The task is to find the biaxial strain in the (10-10) plane that gives Si5Ge2SnC4 (P3m1) a density of 4.27 g/cm³. The result may differ from the target by 0.01 g/cm³. Each run uses PBE in the unnamed code. Calculations are available only at 0, +0.5, +1 and +1.5 %.

The first run is at +1 %. It gives 4.21 g/cm³.

At this point the value is too low. The relevant fact is that stretching a crystal usually lowers its density. This points to +0.5 % as the next setting. The run gives 4.24 g/cm³.

A straight line through the two latest runs suggests about 0.00 %. The run is made at 0 %, the closest available setting. It gives 4.27 g/cm³.

The result lies within the tolerance. The search took three runs in total.